Which biaxial strain in its plane puts the minimum direct gap of WMoSe2S2 (single layer) at 1.629 eV, allowing 0.020 eV either way? Runs with PBE in PySCF provide the answer. Before these calculations, the structures had already been relaxed with PBEsol. Runs were possible at a fixed set of values, namely -0.8, 0, +0.8 and +1.6 %.

The search begins at +1.6 %, which gives 1.592 eV. The first run sat at one end of the range of settings, and its result came out too low. That leaves settings on one side only. The next run, at +0.8 %, gives 1.686 eV. No setting hits the target. The results for +0.8 % and +1.6 %, two neighbouring settings, bracket 1.629 eV. Both miss by more than the tolerance. The nearest is +1.6 %, which gives 1.592 eV. Drawing a straight line between the two results puts the target at roughly +1.29 %.